One at a time, 12 crystals of space group P-4m2 are calculated with PBEsol in VASP until one gives an elastic constant C12 of 76.3 GPa within 7.0 GPa.

For each candidate, the formation energy from earlier calculations is shown below.

| candidate | formation energy (eV/atom) |
|---|---|
| ZrHfSn2O8 | -2.625 |
| ZrNbO4 | -2.991 |
| ZrHfO4 | -3.592 |
| MgHgS2 | -0.788 |
| Cd2SeO | -0.735 |
| Al3CuP2S2 | -0.691 |
| AlGa3As2N2 | -0.410 |
| Co2BrN | 0.127 |
| LiIn3As2Se2 | -0.509 |
| In3AuP2Te2 | -0.163 |
| CaCdO2 | -1.957 |
| Al2TeC | -0.019 |

The choice of candidates relies on a trend from earlier results for crystals of space group P-4m2: a higher formation energy mostly goes with a lower elastic constant C12.

The calculation for ZrNbO4 comes first and returns 221.6 GPa.

A higher formation energy is needed, and AlGa3As2N2 (-0.410 eV/atom) is calculated next, returning 58.8 GPa.

From a straight line through the two latest points, the target lies near a formation energy of -0.687 eV/atom. We calculate Al3CuP2S2, at -0.691 eV/atom, and obtain 42.7 GPa.

Against expectation, Al3CuP2S2 moves the result away from the target, so more than formation energy is at work. The search proceeds. A lower formation energy is needed, and MgHgS2 (-0.788 eV/atom) is calculated next, returning 38.8 GPa.

With MgHgS2, the rule of thumb based on formation energy fails, and the result moves away from the target. The search continues. Next is CaCdO2, whose formation energy of -1.957 eV/atom is lower. Its result is 76.2 GPa.

With this, the crystal sought is found after five runs.